## GaAs (zinc blende): finding the biaxial strain in the (001) plane that gives a chosen band gap

This section determines the biaxial strain in the (001) plane at which GaAs (zinc blende) attains a band gap of 0.518 eV, with a tolerance of 0.007 eV. All runs use PBEsol in FLEUR MaX-R8.1. Calculations can be run only at the settings -4.5, -3, -1.5 and 0 %.

The first run, at -1.5 %, gives 0.473 eV. The first result is too low. A second run at -4.5 % is needed to see the trend, and it gives 0.552 eV. A straight line through the last two runs reaches the target at about -3.2 %. The nearest available setting is -3 %, and it gives 0.521 eV. This lies within the tolerance. The search ends here.